# Screening of crystals that contain aluminium for a target minimum direct gap

Calculations with WC in GPAW are used to find, among 15 crystals that contain aluminium, a crystal whose minimum direct gap equals 1.21 eV to within 0.07 eV. Only one candidate is calculated at a time. The crystal structures were relaxed beforehand with r2SCAN. For all candidates, the mean atomic mass is available beforehand. The values are listed below.

| candidate | structure | mean atomic mass (u) |
|---|---|---|
| Al3InN4 | Cm | 31.47 |
| AlIn2N3 | Imm2 | 49.77 |
| AlInCdTe2S2 | C2 | 81.93 |
| Zn4AlInO7 | P6_3/mmc | 39.64 |
| YAl3InN5 | Imm2 | 35.47 |
| Al2GaP3 | I-4m2 | 36.10 |
| Sc3AlInN5 | Cm | 34.67 |
| NbAlPb2O6 | Amm2 | 63.03 |
| AlSbO4 | I-4 | 35.46 |
| AlGaInAs3 | Cm | 72.72 |
| AlIn3N4 | C2/m | 53.43 |
| Al3As2P | Imm2 | 43.63 |
| AlAgTe2 | I-42d | 97.51 |
| Al4SbP3 | Cm | 40.33 |
| AlGaAg2Se4 | I-4 | 78.54 |

For crystals that contain aluminium, a higher mean atomic mass has been found in earlier results to go mostly with a smaller minimum direct gap, and the selection was guided accordingly. For AlInCdTe2S2, the first candidate, the minimum direct gap is calculated to be 1.06 eV. Since the value is too low, the search moves to a lower mean atomic mass. For AlGaInAs3, with 72.72 u, 0.47 eV is obtained. The result for AlGaInAs3 moved away from the target, contrary to the rule of thumb, so the mean atomic mass alone does not determine the outcome. The search is continued. A crystal with a lower mean atomic mass is required because the result lies below the target. AlIn3N4, with a mean atomic mass of 53.43 u, is calculated next and gives 1.20 eV. As this value lies within the tolerance of the target, the search among the crystals was concluded with this candidate.